We search 12 silicon vacancies for one with a defect formation energy of 3.77 eV. A deviation of up to 0.09 eV is accepted. Each candidate is calculated in turn with PBEsol in GPAW 26.7.0.

The outward shift of the neighbours of every candidate is known from earlier calculations. It is shown below.

| candidate | crystal structure | defect | mean outward shift of neighbours (Å) |
|---|---|---|---|
| Si3Ge2 | Imm2 | Si vacancy (next to 1 Ge and 3 Si), cell of 29 atoms | −0.536 |
| Si4GeSn3 | P-43m | Si vacancy, cell of 31 atoms | −0.314 |
| SiGe | Imm2 | Si vacancy (site 3 of 5), cell of 31 atoms | −0.207 |
| ZrCuSiAs | P4/nmm | Si vacancy, cell of 31 atoms | 0.014 |
| Si5Ge2C3 | C2 | Si vacancy (site 2 of 3), cell of 29 atoms | 0.618 |
| Si5Sn3 | Cmm2 | Si vacancy (site 3 of 3), cell of 31 atoms | −0.256 |
| Si15Ge | Amm2 | Si vacancy (site 3 of 11), cell of 31 atoms | −0.227 |
| Si2Ge | P-3m1 | Si vacancy (next to 1 Ge and 3 Si), cell of 23 atoms | −0.556 |
| TaSiC2 | R3m | Si vacancy, cell of 27 atoms | 0.342 |
| Si2P2S | Cmc2_1 | Si vacancy, cell of 29 atoms | 0.056 |
| Si15C | Amm2 | Si vacancy (site 8 of 11), cell of 31 atoms | 0.161 |
| HfSi2 | Cmcm | Si vacancy (next to 6 Hf and 2 Si), cell of 29 atoms | −0.052 |

Earlier results for silicon vacancies show a pattern. Those with a larger outward shift of the neighbours mostly have a higher defect formation energy. This guides our choice among them.

We start with the Si vacancy in Si2Ge. The calculation gives 2.19 eV. This result is too low. A crystal with a larger outward shift of the neighbours is tried next. That is the Si vacancy in Si2P2S, with an outward shift of the neighbours of 0.056 Å. It gives 2.97 eV. The result is too low. The search moves to a larger outward shift of the neighbours. The next candidate is the Si vacancy in Si15C, at 0.161 Å. It yields 3.00 eV. Since the result is too low, the next candidate has a larger outward shift of the neighbours. It is the Si vacancy in TaSiC2, whose outward shift of the neighbours is 0.342 Å. The calculation gives 3.82 eV. The value meets the target of 3.77 eV. The search ends with this crystal.